### Selecting among crystals that contain aluminium by formation energy

Which of 12 crystals that contain aluminium has a formation energy of -0.91 eV/atom, within 0.09 eV/atom? To answer this, the candidates are calculated one at a time with LDA in VASP. The table below lists the volume per atom of each candidate. These values come from earlier calculations.

| candidate | volume per atom (Å³) |
|---|---|
| Y2Sc4AlInN8 (Fmmm) | 11.56 |
| TiTa2Al9 (C2/m) | 15.27 |
| Al4Ni8Bi3Sb (Cm) | 14.68 |
| Al3CuAg (P3m1) | 15.59 |
| Al2RhRu (P4/mmm) | 12.88 |
| Al2SbP3 (P3m1) | 22.91 |
| BaHfAl2O6 (R32) | 10.43 |
| TaAl2W (P4/mmm) | 15.44 |
| Al4GaAs5 (Imm2) | 22.42 |
| AlIn3As4 (Cm) | 26.10 |
| AlGa4Sb5 (R3m) | 28.01 |
| AlGaIn2O6 (R3) | 10.61 |

Earlier work on crystals that contain aluminium gives a rule. A larger volume per atom mostly means a higher formation energy. The search follows this rule.

The first calculation is for AlGaIn2O6. Its formation energy is -2.34 eV/atom. Since this is too low, Al3CuAg is chosen next. Its volume per atom, 15.59 Å³, is larger. It gives -0.09 eV/atom. A linear estimate from the last two results places the target near a volume per atom of 13.78 Å³. The closest remaining candidate is Al2RhRu (12.88 Å³). It gives -0.92 eV/atom. This crystal is the one sought. The search took three runs.